We look for the biaxial strain in its plane at which HfSn3Se8 (single layer) has a mean nearest-neighbour distance of 2.7020 Å, within 0.0020 Å. All runs use PBEsol in VASP. Calculations can be run at -2, -1, 0, +1 and +2 % and at no other settings.

At 0 %, the first run gives 2.6890 Å. It is known that stretching a crystal usually moves its atoms apart. With the value too low, the next setting is +1 %, and it gives 2.6974 Å. The last two runs, joined by a straight line, point to about +1.5 %. The nearest setting available is +2 %, which gives 2.7058 Å. Outcome: no suitable setting. The results for the neighbours +1 % and +2 % enclose 2.7020 Å, both outside the tolerance. +2 % is closest, giving 2.7058 Å. The line through both results meets the target at roughly +1.5 %.